**Biaxial strain in the (100) plane as a control on the strain normal to the plane of HfPtS4 (P2/m)**

The aim here is to find the biaxial strain in the (100) plane at which HfPtS4 (P2/m) attains a strain normal to the plane of 1.0 %, to within 0.2 %. The strain normal to the plane is computed with PET-MAD-S 1.6+D3(BJ) in UPET. Calculations are available only at the following settings: -2, -1, +1 and +2 %.

The search opens with a run at +2 %, which gives -1.9 %. The current value is too low, and the physics offers a clear guide here: a crystal that is stretched in a plane usually gets thinner across it. Following this, the search turns to +1 %, where the value is -1.0 %.

A straight line through the last two runs reaches the target at about -1.2 %. The nearest available setting is -1 %, which gives 1.0 %. This meets the target of 1.0 % within the tolerance, which concludes the search after three runs.